Volume per atom of Sb2Se3 (Pnma) as a function of share of Se replaced by S

Search for the share of Se replaced by S that brings the volume per atom of Sb2Se3 (Pnma) to 26.32 Å³, within 0.10 Å³. The values are calculated with PBE+D3(BJ) in VASP. The calculations can be done at 0, 33.3, 66.7, 91.7 and 100 % and at no other setting.

At 33.3 %, the first run gives 25.54 Å³. The result is below the target. To find the direction, a second run is made at 66.7 %. Result: 24.35 Å³. From the last two runs, a straight line puts the target at about 11.4 %. At 0 % the value is 26.35 Å³. The result is close enough to the target 26.32 Å³. No further run is needed.

The runs described so far are listed below in order.

| share replaced (%) | volume per atom (Å³) |
|---|---|
| 33.3 | 25.54 |
| 66.7 | 24.35 |
| 0 | 26.35 |